# The volume per atom of HfTaPd2Si4 (Pm) as a function of the biaxial strain in the (100) plane

Using CP2K 2026.2 with PBE, runs at several settings were made to find the biaxial strain in the (100) plane at which the volume per atom of HfTaPd2Si4 (Pm) is 16.25 Å³, within 0.03 Å³. Only the settings -1, 0, +1 and +2 % were available for the runs.

The first run, at 0 %, gives 16.09 Å³.

Physics gives a clear hint here: stretching a crystal usually gives it more volume. With the value too low, the next setting to try was +1 %, and it produced 16.27 Å³.

This meets the target of 16.25 Å³ within the tolerance, which brought the search to an end.